# Crystals that contain gallium screened for a target band gap

We search 11 crystals that contain gallium for one whose band gap equals 4.695 eV within 0.100 eV. Each candidate requires a calculation with WC, carried out in SIESTA 5.4.2. Values of the volume per atom from earlier calculations are available for all candidates and are listed below.

```
candidate	structure	volume per atom (Å³)
GaInAsP	Pmm2	24.5
Sc2AlGaO6	R3	10.3
Ga5Sb2P3	R3m	23.8
GaIn3Bi4	P-43m	36.9
GaInTe3	C2/m	30.8
LuGaO3	C2/m	12.1
CaGa2	Imma	20.6
Al3GaTe3Se	Immm	23.8
AlGaIn2O6	R3	10.8
Ga4P3F3	Cm	17.2
Al3GaFe2	C2	12.7
```

For crystals that contain gallium, earlier results indicate that a larger volume per atom mostly goes with a smaller band gap, and the choice of candidates is guided by this.

We begin with GaInTe3, which gives 0.000 eV.

The value is below the target, which points to a smaller volume per atom. Accordingly, Sc2AlGaO6 (volume per atom 10.3 Å³) is calculated and gives 4.630 eV.

With this value the target of 4.695 eV is met within the tolerance, and this crystal is taken as the one sought.